### Pressure as a control on the refractive index of CsCl (rock salt)

At which pressure does the refractive index of CsCl (rock salt) come to 1.692, within 0.006? Calculations with PBEsol in VASP are used to answer this. Runs are possible at 0, 1.5, 3 and 6 GPa only, so the answer has to be one of these settings.

At 0 GPa, the first run yields 1.581.
Starting at the edge of the range produced a result that was too low. The search therefore continues on the one remaining side with 1.5 GPa, for which the calculation gives 1.620.
Drawing a straight line through the last two results puts the target at about 4.3 GPa. Of the available settings, 3 GPa is nearest, and it gives 1.649.
From a linear estimate through the last two runs, the target lies near 5.2 GPa, so the next run is at 6 GPa, the closest setting available. It gives 1.695.
That result lies close enough to 1.692, so no further run is needed.